**Picking a crystal by substitution energy from among zinc-doped crystals**

Among 10 zinc-doped crystals, we are looking for one with a substitution energy of 2.96 eV, within 0.20 eV. We compute the substitution energy for one crystal after another, using LDA in VASP.

Earlier calculations give us the distance to the site's neighbours of every candidate, as listed here:

| candidate | crystal structure | defect | mean distance to neighbours (Å) |
|---|---|---|---|
| Sc2Al2InN5 | R3m | Zn-doped, cell of 40 atoms | 2.17 |
| Co3NiSi8 | Pmmm | Zn-doped, cell of 24 atoms | 2.42 |
| SiO2 | P4_2/mnm | Zn-doped, cell of 24 atoms | 1.93 |
| ScAl5N6 | R3 | Zn-doped, cell of 48 atoms | 2.00 |
| ScIn3O6 | R3 | Zn-doped, cell of 40 atoms | 2.11 |
| NiPtSi2 | Pmn2_1 | Zn-doped, cell of 32 atoms | 2.64 |
| TiAl2 | I4_1/amd | Zn-doped, cell of 24 atoms | 2.77 |
| AlInAsP | R3m | Zn-doped, cell of 28 atoms | 2.37 |
| TiMoSi2 | Pmm2 | Zn-doped, cell of 32 atoms | 2.74 |
| GaInO3 | P6_3/mmc | Zn-doped, cell of 30 atoms | 2.08 |

Earlier results for zinc-doped crystals show that those with a larger distance to the site's neighbours mostly have a lower substitution energy, and we use this to guide the choice. First up is Zn-doped TiAl2, with a substitution energy of 0.27 eV. With the value below the target, Zn-doped Co3NiSi8 is tried next for its smaller distance to the site's neighbours of 2.42 Å. The result is 3.00 eV. This is the one, so we stop the search here.